**Going through crystals of three elements to match a longitudinal speed of sound**

We're looking through 15 crystals of three elements for a longitudinal speed of sound of 3.440 km/s, with a tolerance of 0.200 km/s. The longitudinal speed of sound of each candidate is calculated with PET-OMAD-S in UPET as we go.

What we have to start with is the mean atomic mass of each one:

| candidate | structure | mean atomic mass (u) |
|---|---|---|
| CaAl2Ga2 | P-3m1 | 47 |
| LaAuSb2 | P4/nmm | 145 |
| TiNbGe4 | F222 | 72 |
| MgSiS3 | R-3 | 30 |
| NaReO4 | I4_1/a | 46 |
| Pd2TeSe | P-6m2 | 105 |
| AuPdPb4 | I422 | 189 |
| Si4GeSn | I-4m2 | 51 |
| Ti3TaGe2 | I4mm | 78 |
| Si4SnC5 | Cm | 29 |
| Cd2As3P | C2 | 80 |
| ZrTi2N3 | Immm | 38 |
| YSc2N3 | P2_1/m | 37 |
| AlIn5As6 | Cm | 88 |
| Ba3Se2S | Immm | 100 |

Going by earlier results for crystals of three elements, those whose mean atomic mass is higher mostly have a longitudinal speed of sound that is lower. That steers the next pick.

Starting with CaAl2Ga2, we get a longitudinal speed of sound of 4.431 km/s. The result exceeds the target, and the search turns to a higher mean atomic mass. The choice is TiNbGe4, at 72 u, which yields 5.811 km/s. So TiNbGe4 is a step the wrong way, which tells us there's more to this than the mean atomic mass. Since the value is too high, the search turns to a higher mean atomic mass, choosing Pd2TeSe (105 u). It gives 3.928 km/s. The value is too high. A crystal with a higher mean atomic mass is taken next, LaAuSb2 (145 u), and gives 3.377 km/s. That matches 3.440 km/s, so the search ends here after four runs.